Calculations with r2SCAN in VASP were used to determine the pressure at which Si4Ge5Sn2C (Cm) attains a mean nearest-neighbour distance of 2.2671 Å, within 0.0020 Å. Within this study, runs can be made at 0, 2, 4 and 6 GPa and at no other setting.

At 0 GPa, the initial calculation yields 2.3152 Å. At this stage the result was too high. It is known that pressure usually brings the atoms closer together, so 4 GPa was chosen next, giving 2.2808 Å. The linear estimate from the last two runs is about 5.6 GPa. Choosing the nearest setting, 6 GPa, gives 2.2662 Å. Since this result is within the tolerance, no further runs were needed. In total, the search took three runs.

The runs described above are listed below in the order in which they were performed.

```
pressure (GPa)  mean nearest-neighbour distance (Å)
0                                            2.3152
4                                            2.2808
6                                            2.2662
```